The task is to find the strain along [010] under uniaxial stress that brings the transverse strain of TiAl2 (Cmmm) to -0.421 %, within 0.050 %. Each run uses PBE in VASP. Only the settings -2, -1, +1 and +2 % are available for this search.

At +1 %, the first calculation gives -0.220 %. The current value is too high. It is known that a crystal that is stretched in one direction usually shrinks across it. This points the search to +2 %, and the run there gives -0.424 %. This meets the target of -0.421 % within the tolerance, so no further run follows.